Goal: find the share of Zn replaced by Cd at which the band gap of Mg2Zn3O5 (Cm) equals 0.747 eV to within 0.050 eV. Method: LDA calculations in CP2K 2026.2. For this question, the set of allowed settings is fixed: 0, 33.3, 66.7 and 100 %.

Starting at 0 %, the calculation gives 1.462 eV.

The result of the first run, made at the edge of the range of settings, was above the target. This leaves settings on one side only. Of these, 66.7 % is run next, with the result 0.753 eV. The value is close enough to the target of 0.747 eV, so no further run is needed.